At what share of Ge replaced by Ti does the electronic permittivity of Ge2N2O (Cmc2_1) come to 6.10, give or take 0.10? This search answers the question with PBEsol calculations run in VASP. Runs are available at 0, 25, 50, 75 and 100 % and at no other settings.

We begin at 75 % and obtain 5.51. This is too low. With a single run we cannot tell which direction to move, so a second run is made at 100 %. It gives 6.03. This is within the tolerance, so the search is complete.